### Searching among crystals of space group R-3m for a prescribed degree of spin polarisation near the Fermi level

This search targets a degree of spin polarisation near the Fermi level of 63 %, within 2 %, among 15 crystals of space group R-3m. Each candidate is calculated separately with r2SCAN in VASP 6.6.1. All structures had been relaxed with PBEsol prior to these calculations.

The mean atomic mass of each candidate is already known and listed below.

```
candidate   mean atomic mass (u)
GdYAs2                     99.00
Mn2PCl                     44.08
MnNi2Pt                    91.85
Mn2PI                      66.94
ZrCrN2                     42.81
ZrMn2Ru4Mo                 87.67
InFe2Co4Si                 61.29
Mn2PBr                     55.19
Fe2SeO                     51.66
MnGa2Pt4Re                145.11
CoNiPt4Ru2                137.51
CrFeIr4Ge2                127.75
Ta4CoRuMo2                134.46
TlCuF4                     57.32
Co3Ag2                     78.51
```

The choice of the next candidate follows a trend seen in earlier results for crystals of space group R-3m: a higher mean atomic mass mostly accompanies a lower degree of spin polarisation near the Fermi level.

1. The first candidate is ZrCrN2, with a degree of spin polarisation near the Fermi level of 76 %.
2. Since the value lies above the target, we choose InFe2Co4Si, a crystal with a higher mean atomic mass (61.29 u). It returns 88 %.
3. The result for InFe2Co4Si moved away from the target, against the rule of thumb, so mean atomic mass does not account for everything. To lower the result, the search moves to a higher mean atomic mass with GdYAs2 (99.00 u), which gives 28 %.
4. From a straight line through the latest two points, the target corresponds to a mean atomic mass of about 77.00 u. We calculate Co3Ag2 (78.51 u), the closest match, and obtain 64 %.

The search concludes with this crystal, which matches the target.